Our goal is a formation energy of -1.007 eV/atom, within 0.020 eV/atom, among 11 crystals that contain tungsten. We compute the formation energy of one candidate after another with rev-vdW-DF2 in VASP 6.6.1.

The mean atomic mass is known for all candidates. The table collects it.

```
candidate   structure  mean atomic mass (u)
WPbSe4           P2/m                 117.8
WSn3Te7S           Pm                 122.1
NbW3Se7S           Pm                 102.4
W3SnTe2Se6      P-6m2                 116.6
WMoS4            Pmmn                  68.0
WS2         CdI2 type                  82.7
W2Te3Se          Imm2                 138.2
W4Te7S             Cm                 138.4
TiWTe4          P-6m2                 123.7
Re3WTe8          Imm2                 146.9
VW2MoSe8         P2/m                  95.5
```

Earlier results for crystals that contain tungsten show that those with a higher mean atomic mass mostly have a higher formation energy. We use this to guide the choice.

We begin the search with W2Te3Se and obtain -0.160 eV/atom.

Since the value lies above the target, we move to a lower mean atomic mass and take WS2, at 82.7 u. It yields -0.678 eV/atom.

That is too high, so we turn to a crystal with a lower mean atomic mass: WMoS4, with 68.0 u. It gives -1.006 eV/atom.

So this is the crystal we want. The search takes three runs in total.